### The change in volume per atom of Ru (hcp) as a function of pressure

For Ru (hcp), which pressure brings the change in volume per atom to -2.5 %, give or take 0.1 %? We find out by running LDA in SIESTA. Calculations can be done at 2.5, 5, 7.5 and 10 GPa and at no other settings.

A first run at 5 GPa comes out at -1.3 %.

The value is too high, and one run alone does not show the direction, so we add a run at 7.5 GPa. Result: -1.9 %.

Drawing a straight line through the last two results, we expect the target at about 10.0 GPa. At 10 GPa, the nearest setting we can use, the result is -2.5 %.

This lands close enough to -2.5 %, and we stop.